Question: which pressure gives SiC (wurtzite) a lattice parameter c of 4.955 Å, to within 0.006 Å? Runs with SevenNet 0.13.0 at the SevenNet-0 level settle it. No setting other than 0, 5, 10 and 15 GPa can be run.

First result: 5.067 Å, at 0 GPa. With the value too high and given that pressure usually shortens the lattice parameters, the search continues at 5 GPa: 5.026 Å.

A linear estimate from the last two runs puts the target at about 13.7 GPa, so we run the closest setting, 15 GPa, and get 4.957 Å. The result is within tolerance, which ends the search after three runs.

Every run, listed in the order it was made:

```
pressure (GPa)  c (Å)
0               5.067
5               5.026
15              4.957
```